**Which strain along [0001] under uniaxial stress sets the maximum atomic spin moment of ScFeGe (P-62m) to a given value**

The aim is the strain along [0001] under uniaxial stress at which ScFeGe (P-62m) has a maximum atomic spin moment of 2.020 μB (tolerance 0.004 μB). Runs were done with PBE in VASP. The setting can only take the values -1.6, -0.8, 0, +0.8 and +1.6 %.

I began at -1.6 % and got 1.939 μB. Result of the first run is too low, and it was taken at the outermost setting. The search therefore continues on the only side left, with -0.8 %, giving 1.963 μB.

Fitting a line through the last two results puts the target near +1.10 %. I ran the nearest setting, +0.8 %: 2.003 μB. The last two runs, joined by a straight line, reach the target at roughly +1.48 %. At +1.6 %, the nearest possible setting, the result is 2.020 μB. That is close enough to 2.020 μB to be within the tolerance, so no further runs are needed.